## Matching a chosen volume per atom within crystals that contain arsenic

The search covers 11 crystals that contain arsenic, looking for a volume per atom of 27.02 Å³ give or take 0.50 Å³. Each candidate is calculated in turn, with PBE in VASP. Below are the candidates and their already known mean atomic mass.

\begin{tabular}{lr}
\hline
candidate & mean atomic mass (u) \\
\hline
Al3BSb3As (R3m) & 66 \\
In3SbAsN (Cm) & 93 \\
Ga5As2N3 (R3m) & 54 \\
Ga2In2AsP3 (Pm) & 67 \\
In4AsP3 (P-4m2) & 78 \\
Ag2As2PBr (Pmn2\_1) & 79 \\
Li2CeAs2 (P-3m1) & 61 \\
Co3Ni11As4P3 (P-6) & 58 \\
AlGaIn2As4 (R3m) & 78 \\
PrFe3Ni6As5 (Ama2) & 69 \\
Ba3CrAs3 (Cmce) & 98 \\
\hline
\end{tabular}

Earlier results for crystals that contain arsenic show that those with a higher mean atomic mass mostly have a larger volume per atom. This guides the choice here, though the rule is drawn from crystals that contain arsenic only.

The search starts with Ga5As2N3, whose volume per atom comes out at 16.10 Å³.

The result falls short. Choosing a higher mean atomic mass leads to In4AsP3 (78 u), which gives 27.20 Å³.

This crystal is the one sought. The search is complete after two runs.